# Finding the biaxial strain in the (11-20) plane for a target density in Al2AsP (R3m)

This search concerns Al2AsP (R3m) and its density. The target is 3.064 g/cm³, with a tolerance of 0.007 g/cm³. The setting to vary is the biaxial strain in the (11-20) plane, and the runs use PBEsol in VASP. The available settings are limited to -3.6, -2.4, -1.2 and 0 %.

We begin with a run at −3.6 %. This gives 3.211 g/cm³. At this point the value is too high. The relevant fact is that stretching a crystal usually lowers its density. This points to −2.4 % as the next setting. The run gives 3.163 g/cm³. A linear estimate from the last two runs puts the target near +0.1 %. The closest setting that can be used is 0 %. The run there gives 3.064 g/cm³. That meets the target of 3.064 g/cm³. No further runs are needed.